Adjustment of biaxial strain in the (11-20) plane for a prescribed band gap of ScGaO3 (P6_3/mmc)

Calculations with PBEsol in the unnamed plane-wave code were used to determine the biaxial strain in the (11-20) plane at which the band gap of ScGaO3 (P6_3/mmc) reaches 2.940 eV, within 0.020 eV. No settings other than -2.4, -1.2, 0, +1.2 and +2.4 % were considered in the calculations.

At 0 %, the first run yields 2.852 eV. The result lies below the target. To find the direction, a second run is performed at −2.4 %, which yields 3.022 eV. A straight line through the last two runs reaches the target at about −1.2 %. The nearest available setting is −1.2 %, which gives 2.942 eV. The deviation from the target is within the tolerance. The search was therefore closed.

The runs are summarized in the following table in the order in which they were made.

```
strain (%)	band gap (eV)
0	2.852
-2.4	3.022
-1.2	2.942
```